The question here is which of 12 crystals that contain gallium has a maximum atomic spin moment of 1.67 μB, within 0.30 μB. We calculate the maximum atomic spin moment for one candidate at a time, using PBE+U in VASP.

For each candidate, the volume per atom from earlier calculations is listed here.

```
candidate   structure  volume per atom (Å³)
Eu2Ga12Ni      P4/nbm                  19.8
Li2GaCoF7        Imma                  12.1
Gd5Al2Ga       I4/mcm                  27.4
Al2GaCoO6          R3                   9.1
Eu2Ga9Ir3        Cmcm                  17.8
Sr3VGaO7         I4mm                  13.2
Y2Ga2Ni2O9       Pbam                  12.8
GaCuO2           P3m1                  12.4
EuGa2Te4         Cccm                  33.9
GaTl2CoF7        Imma                  16.0
MgGa3CoO7        Cmme                  13.2
LiV8GaO16         P-1                  11.7
```

In crystals that contain gallium, as earlier results show, the maximum atomic spin moment is mostly larger when the volume per atom is larger. This served as our guide in the search.

1. We start with Eu2Ga9Ir3, which gives 6.70 μB.
2. Since the value is too high, the next choice is Al2GaCoO6, with a smaller volume per atom of 9.1 Å³. Its result is 0.00 μB.
3. A straight-line estimate through the latest two results gives a volume per atom of about 11.3 Å³. Of the candidates not yet calculated, LiV8GaO16 lies nearest, at 11.7 Å³, and yields 1.88 μB.

This is within the tolerance of the target value, so this crystal is the one we wanted and no further candidates need to be checked.